# A search over the strain along [0001] under uniaxial stress for a chosen minimum direct gap of GeC (P6_3mc)

We determine, through calculations with PBEsol in the unnamed plane-wave code, the strain along [0001] under uniaxial stress at which the minimum direct gap of GeC (P6_3mc) equals 2.703 eV within 0.040 eV. Runs were possible at -4.5, -3, -1.5 and 0 % and at no other settings, which limits the question to these points.

Starting at 0 %, the calculation returns 3.110 eV. With the first run at a limit of the range and its value too high, the search could move in one direction only. It turned next to -1.5 %, and the result was 2.950 eV. Following a linear estimate of about -3.8 % from the last two runs, we take the closest available setting, -4.5 %, which gives 2.398 eV. The straight line through the two latest points crosses the target at about -2.8 %, and the nearest available setting, -3 %, yields 2.681 eV. This meets the target of 2.703 eV within the tolerance, and the search stops.